We're searching for the biaxial strain in the (001) plane that gives VMn (CsCl type) a volume per atom of 11.432 Å³, plus or minus 0.030 Å³, by running PBE in GPAW at several settings. The set of possible runs is limited to -3, -2, -1 and 0 %.

We start at 0 % and get 11.922 Å³.

The value so far is too high. We know that stretching a crystal usually gives it more volume, so the next setting should lie on the side that corrects this. That points to -1 %, which gives 11.747 Å³.

A linear estimate from the last two points puts the target near -2.8 %. So we go to -3 %, the closest available setting, and get 11.419 Å³.

Since this is within the tolerance of the target value, there is no need for another run.